Suppose we want the transverse strain of SrScCu10 (P6/mmm) to be −0.726 %, within 0.090 %. At which strain along [0001] under uniaxial stress does this happen? We find out through calculations with PET-OMat-S, run in UPET 0.3.1. Only -3, -1.5, +1.5 and +3 % are available as settings for the runs, and any answer must be chosen from among them.

The first run is made at −1.5 % and gives a value of 0.554 %.
With a value that is too high, we can use what physics tells us to pick the next setting. In this case a crystal that is stretched in one direction usually shrinks across it, which points toward +3 %, and that setting gives −0.938 %.
The target is bracketed by the runs at −1.5 % and +3 %. A run at +1.5 %, between them, gives −0.495 %.
The search stops at this point because the target −0.726 % falls between the results of the neighbouring settings +1.5 % and +3 %, and both lie outside the tolerance. The closer one is +3 %, giving −0.938 %. Interpolating along a straight line between the two results places the target at about +2.3 %.